The aim was to find the pressure at which the volume per atom of MgZnO2 (P3m1) reached 11.63 Å³, within 0.02 Å³. This was determined by calculations with PBEsol+U in Quantum ESPRESSO. At no setting other than 0, 1.5, 3 and 6 GPa was a run possible.

At 0 GPa, the starting point, the result was 11.88 Å³.

3 GPa was tried next and gave 11.63 Å³. It had been chosen because the value was too high and because pressure lowers the volume per atom. The target of 11.63 Å³ was thereby met within the tolerance, and the search ended after two runs.